## Tuning the mean nearest-neighbour distance of Al2AsP (P3m1) through the share of P replaced by Sb

For Al2AsP (P3m1), the goal is a mean nearest-neighbour distance of 2.4243 Å within 0.0060 Å, and PBEsol calculations in VASP 6.6.1 are used to find the share of P replaced by Sb that achieves it. Because the runs could be performed only at 0, 33.3, 66.7 and 100 %, the search for the wanted value is restricted to these settings.

We begin at 100 %, which yields 2.5203 Å.

With the first run at a limit of the range and its value too high, the search could move in one direction only. It turned next to 33.3 %, and the result was 2.4278 Å. The value is therefore acceptable, and the search concludes after two runs in total.